This search asks which share of Zr replaced by Hf gives ZrPbS3 (Pnma) a band gap of 1.463 eV, to within 0.004 eV. Each step is an HSE03 calculation in VASP. The atomic positions and cell shapes are relaxed beforehand with LDA. Only the settings 0, 25, 50, 75 and 100 % are available for calculation.

The first run, at 50 %, gives 1.474 eV. Too high. To find the direction, we add a run at 100 % and obtain 1.550 eV. Wrong direction. We switch to the other side with 0 % and obtain 1.450 eV.

The results at 0 % and 50 % enclose the target. At 25 %, between the two, the value is 1.461 eV. That is within the tolerance, so the search stops here. Exactly 1.463 eV would come, by interpolation between the runs, at about 28.8 %.

The following table collects each calculation from the text, in the sequence in which it ran.

| share replaced (%) | band gap (eV) |
|---|---|
| 50 | 1.474 |
| 100 | 1.550 |
| 0 | 1.450 |
| 25 | 1.461 |